Selection of crystals of space group R3 by minimum direct gap

For 9 crystals of space group R3, the minimum direct gap is calculated successively with HSE06 in the unnamed code until one is found with a value of 3.15 eV, within 0.20 eV. Structural relaxation preceded these calculations and was performed with PBEsol. The following table lists the candidates together with their mean atomic mass, which is already known.

```
candidate	mean atomic mass (u)
MgZnGe2O6	33.09
Ru4SiGe3	81.28
SrZnSn2O6	48.64
LaAl2GaO6	35.86
MgZnSn2O6	42.31
KLiTa2O6	50.39
MgZnSi2O6	24.18
ZnCdSn2O6	51.12
Mg2CdHg3O6	71.57
```

Among crystals of space group R3, previous calculations indicate that a higher mean atomic mass generally accompanies a smaller minimum direct gap. The search is directed accordingly.

The search begins with KLiTa2O6, for which the calculation gives 4.35 eV. This result is too high, so a crystal with a higher mean atomic mass is taken next: Mg2CdHg3O6, whose mean atomic mass is 71.57 u. It gives 0.73 eV. Joining the last two results by a straight line indicates a mean atomic mass of roughly 57.41 u for the target. The nearest remaining candidate is ZnCdSn2O6 (51.12 u), which gives 3.04 eV. The value lies within the tolerance of the target, and the crystal sought has been identified after three runs.